The aim was to find, among 12 crystals that contain niobium, one whose bulk modulus is 244 GPa to within 6 GPa, calculating candidates one after another with PET-MAD-S 1.6 in UPET 0.3.1.

The formation energy of every candidate is available from earlier calculations and is collected here.

| candidate | structure | formation energy (eV/atom) |
|---|---|---|
| Ta4Nb3C7 | R-3m | −0.724 |
| NbW2Ge6 | C222 | 0.005 |
| Nb2Mo2CN3 | P3m1 | −0.700 |
| Ta2NbV2C5 | Cm | −0.655 |
| TaNb | P4/mmm | −0.001 |
| Ti2Nb3N5 | C2/m | −1.498 |
| Zr2TaNbN4 | P-6m2 | −1.651 |
| NbMo3 | Cmmm | −0.032 |
| Nb6AlGa | P-4m2 | −0.238 |
| TiNb2CN2 | I4/mmm | −1.238 |
| NbBi | I4_1md | 0.183 |
| SrTa2NbC6 | Cm | −0.036 |

Among crystals that contain niobium, a higher formation energy has mostly gone with a lower bulk modulus in earlier results, and this guides which candidate to try.

1. We started with NbBi, which gives 121 GPa.
2. The result is under the target, so the next choice was TiNb2CN2, with its lower formation energy of −1.238 eV/atom. It gives 245 GPa.

This is within the tolerance, so the crystal sought has been found after two runs.